## Search for a target band gap among crystals that contain oxygen

Calculations with r2SCAN in the unnamed plane-wave code, carried out for one candidate at a time, are used to find which of 11 crystals that contain oxygen has a band gap of 2.98 eV within 0.10 eV.

Each candidate's formation energy has been determined in earlier calculations. The values are as follows.

```
candidate          formation energy (eV/atom)
Y2Au2SO3 (Pm)                         -2.1296
AuO (C2/c)                            -0.1170
Sr2TiSnO6 (Fm-3m)                     -2.9553
ZrTiO4 (Pnc2)                         -3.5124
Ba2SrTi3O9 (Cmmm)                     -3.4190
HfTiPb2O6 (I4mm)                      -2.6408
Ir3SnO8 (Immm)                        -1.1172
Ba2SrO3 (Cmcm)                        -2.7767
TaAlPb2O6 (Pmm2)                      -2.4213
MgZn4S2O3 (Cm)                        -1.5138
KLaHf2O6 (Pmm2)                       -3.5438
```

Earlier results for crystals that contain oxygen show that those with a higher formation energy mostly have a smaller band gap. This trend guides the choice of candidates.

The first candidate is MgZn4S2O3, with a band gap of 1.36 eV. The value lies below the target. The search therefore moves to Ba2SrO3, with a lower formation energy of -2.7767 eV/atom, and obtains 3.05 eV. With its result inside the tolerance, this crystal is the one sought, and no further candidates are examined.